Among 8 crystals of space group P6_3/mmc, one with a density of 4.2 g/cm³ (tolerance 0.3 g/cm³) is sought. Candidates are calculated one after the other with r2SCAN in VASP 6.6.1.

Each candidate's mean atomic mass, which is known beforehand, is given below.

```
candidate	mean atomic mass (u)
CsVI3	113
Co	59
K2CO3	23
MgB	18
ScAu3	159
Zr2AgC	76
CsSb	127
ScTe	86
```

The choice of candidates is guided by earlier results for crystals of space group P6_3/mmc, in which a higher mean atomic mass mostly came with a higher density.

1. The search begins with ScAu3. Its calculated density is 14.6 g/cm³.
2. To bring the value down, we go to a lower mean atomic mass. The candidate MgB, at 18 u, gives 2.2 g/cm³.
3. This is too low, so a crystal with a higher mean atomic mass is next: Co, whose mean atomic mass is 59 u. It gives 9.2 g/cm³.
4. Following a straight line through the last two results, the target should lie near a mean atomic mass of 30 u. The closest remaining candidate, K2CO3 at 23 u, gives 2.4 g/cm³.

The search was stopped after four runs. Its rule, together with the values obtained, points to a mean atomic mass somewhere between 23 u and 59 u, and no untried candidate lies there. The closest result was the one for K2CO3, which gave 2.4 g/cm³.